This search determines the share of Ge replaced by Si that brings the formation energy of Ge2AsP (single layer) to −0.026 eV/atom (tolerance 0.005 eV/atom). Each run is a PBE calculation in VASP. Runs are available only at 0, 33.3, 66.7, 83.3 and 100 %.

The first run, at 100 %, gives −0.124 eV/atom. The starting run, at the edge of the range, returned a value below the target. This leaves settings on a single side. The run with 66.7 % follows and yields −0.081 eV/atom. The last two results, joined by a straight line, point to about 24 %. We run the nearest available setting, 33.3 %, and obtain −0.056 eV/atom.

The last step went the right way but not far enough, so the next run is at 0 %. It gives −0.023 eV/atom. This meets the target of −0.026 eV/atom within the allowed deviation. No further runs are needed. Interpolation gives about 3.0 % as the setting for exactly −0.026 eV/atom.